Which value of the biaxial strain in the (100) plane gives BiSb3Te5Se (Cm) the wanted density

This section finds the biaxial strain in the (100) plane that gives BiSb3Te5Se (Cm) a density of 6.827 g/cm³, within 0.010 g/cm³. All runs used PBE+D3(BJ) as implemented in VASP. Only -2.4, -1.2, 0, +1.2 and +2.4 % are available as settings for the runs.

The first run, at 0 %, gives 6.898 g/cm³.

The current result is too high. Because stretching a crystal usually lowers its density, the search moved to +2.4 %, which gave 6.757 g/cm³.

From a straight line through the last two results, the target lies at about +1.2 %. At +1.2 %, the closest setting, the value is 6.824 g/cm³.

The result is close enough to 6.827 g/cm³, so no further runs were needed.